Ca2Mn3O8 (C2/m): adjusting share of Mn replaced by Ti to reach a set band gap

The question was at which share of Mn replaced by Ti the band gap of Ca2Mn3O8 (C2/m) reaches 3.6 eV, within 0.1 eV. We answered it with HSE06 calculations in the unnamed code. All calculations started from structures that had been relaxed with PBEsol. Calculations could be set up at 0, 33.3, 66.7 and 100 % and at no other settings.

The search began at 66.7 %. The result was 4.1 eV. Too high. With only one point the direction was unclear, so we ran a second calculation at 0 %, which gave 3.4 eV. From a linear estimate through the last two runs, the target lay at about 19 %. We ran the nearest available setting, 33.3 %, and got 3.6 eV. This was within the tolerance, so the search ended after three runs.